## Cd4SeS3 (C2/m): finding the biaxial strain in the (001) plane that gives the wanted mean nearest-neighbour distance

We want the biaxial strain in the (001) plane that brings the mean nearest-neighbour distance of Cd4SeS3 (C2/m) to 2.7051 Å, give or take 0.0008 Å. Calculations with r2SCAN, run in VASP 6.6.1, are used to find it. We can run at -1.5, -1, -0.5 and 0 % and at no other settings.

The first run, at 0 %, gives 2.7210 Å. Because stretching a crystal usually moves its atoms apart, and the current value is too high, -1 % is the setting to try next. It gives 2.7137 Å. Going the right way, though not yet far enough. At -1.5 % the result is 2.7047 Å. That meets the target: -1.5 %, with 2.7047 Å, after three runs in all.